### Screening of crystals that contain zirconium for a target mean nearest-neighbour distance

This section searches 12 crystals that contain zirconium for a mean nearest-neighbour distance of 2.11 Å within 0.02 Å, calculating one candidate at a time with PBEsol in VASP.

The table below gives the known mean atomic mass of every candidate.

| candidate | structure | mean atomic mass (u) |
|---|---|---|
| Zr2SeN | R-3m | 68.9 |
| Zr2Nb2WC5 | R-3m | 61.2 |
| Zr2Hf3Si4N | R3m | 84.4 |
| Zr4CrC2N3 | I4/mmm | 48.3 |
| ZrNb2N3 | Amm2 | 53.2 |
| Zr3TiO8 | I-42m | 37.5 |
| ZrRu2N3 | Immm | 55.9 |
| Zr4H3F | I-42m | 48.4 |
| MgZrNi2Sb2 | R3m | 79.4 |
| ZrHfO4 | I4_1/a | 55.6 |
| ZrTiSi2N4O2 | P1 | 28.3 |
| ZrWGe4O8 | P2/m | 49.5 |

The selection relies on a trend found earlier for crystals that contain zirconium: a higher mean atomic mass mostly accompanies a larger mean nearest-neighbour distance.

For Zr4H3F, the first candidate, the calculation gives 2.03 Å. Being below the target, the result points to a crystal with a higher mean atomic mass. For ZrHfO4, with 55.6 u, the calculation gives 2.06 Å. By a linear estimate, the target corresponds to a mean atomic mass of about 67.6 u. The candidate nearest to this, Zr2SeN at 68.9 u, yields 2.40 Å. A linear estimate from the last two results puts the target near a mean atomic mass of 57.6 u. The closest remaining candidate is ZrRu2N3, with 55.9 u, which yields 2.11 Å. The crystal thus meets the target of 2.11 Å, and no further candidate is examined.